This page tracks a search for the biaxial strain in the (100) plane that brings the mean nearest-neighbour distance of MgTiGeO5 (Amm2) to 1.886 Å within 0.002 Å, with each run done in LAMMPS at the rigid-ion Morse level. Only the settings 0, +1.5, +3 and +4.5 % are available for runs, so the search is limited to these.

Starting from 0 %, the result is 1.855 Å. Our current value is too low. Physics points the way here: stretching a crystal usually moves its atoms apart. Following that, we moved to +1.5 % and obtained 1.871 Å. Drawing a straight line through the last two results puts the target near +2.9 %, so we run at +3 %, the closest setting available, and get 1.886 Å. That is close enough to the target of 1.886 Å, and no further runs are needed.